Using CHGNet 0.3.0 in the chgnet package, we searched for the biaxial strain in the (001) plane at which SrMgF4 (Cmc2_1) has a mean nearest-neighbour distance of 2.087 Å, within 0.001 Å. Only -2, -1, 0, +1 and +2 % are available as settings for the runs.

The first run, at 0 %, gives 2.075 Å. It is known that stretching a crystal usually moves its atoms apart. The result so far was too low, so the next setting was +2 %. This gave 2.087 Å. The target was 2.087 Å, and this result is within the tolerance. The search ended after two runs.